Locating the strain along [100] under uniaxial stress at which Zn4TeSe2S (Pmm2) attains a given mean nearest-neighbour distance

This section reports on a search for the strain along [100] under uniaxial stress at which Zn4TeSe2S (Pmm2) attains a mean nearest-neighbour distance of 2.4341 Å, with a tolerance of 0.0008 Å. All runs use PBEsol in GPAW. Runs are possible at -2, -1, 0, +1 and +2 % and at no other settings.

The initial run was made at -2 % and produced 2.4206 Å. The value obtained so far is too low. Since stretching a crystal usually moves its atoms apart, the next run was made at -1 %, which gives 2.4255 Å. A linear estimate from the last two results places the target at about +0.8 %. The run was made at +1 %, the closest setting available, and yielded 2.4338 Å. The search is therefore complete, having required three runs in total.

For reference, all runs reported so far are summarised in the table below, in order of execution.

```
strain (%)  mean nearest-neighbour distance (Å)
-2                                       2.4206
-1                                       2.4255
1                                        2.4338
```